This search concerns TiNbIr2O8 (Cmmm): which pressure brings its density to 8.390 g/cm³, within 0.020 g/cm³? Each run is a calculation with r2SCAN in VASP. Runs may be made at 0, 4, 8 and 12 GPa. No other settings are possible.

The initial run at 8 GPa gives a value of 8.441 g/cm³.

The value obtained is too high. Physically, pressure raises the density. The search accordingly proceeds to 4 GPa, with a result of 8.325 g/cm³.

Neither 4 GPa nor 8 GPa gives a result within the tolerance, although the target of 8.390 g/cm³ lies between them and no setting exists between the two. Of these, 8 GPa is closer, with 8.441 g/cm³. By a straight line between the two results, the target would be reached at about 6.2 GPa.